Tuning the volume per atom of Fe5Ni2Pt3 (P4/mmm) by strain along [100] under uniaxial stress

For Fe5Ni2Pt3 (P4/mmm), the strain along [100] under uniaxial stress that gives a volume per atom of 12.69 Å³, within 0.01 Å³, is sought with PET-OMat-S calculations in UPET 0.3.1. The search is limited to runs at -0.75, 0, +0.75 and +1.5 %.

Starting at 0 % gives 12.75 Å³. The current value is too high. As stretching a crystal usually gives it more volume, the search steps to -0.75 % and obtains 12.70 Å³. That meets the target of 12.69 Å³ within tolerance. The search stops here, after two runs.